Finding the share of F replaced by Cl that gives LiF (rock salt) its wanted volume per atom

This search targets a volume per atom of 16.01 Å³, within 0.40 Å³, for LiF (rock salt). The variable is the share of F replaced by Cl, and PET-OMAD-S calculations in UPET supply each value. Only the settings 0, 25, 50, 75 and 100 % enter the calculations, so the answer must come from among them.

Starting at 25 %, we find 10.58 Å³. The first value is too low, but the way up is not yet clear. A run at 50 % gives 12.72 Å³. A linear estimate places the target at about 88 %. Taking the nearest available setting, 100 %, we obtain 16.23 Å³. The value now falls within the tolerance, which ends the search after three runs.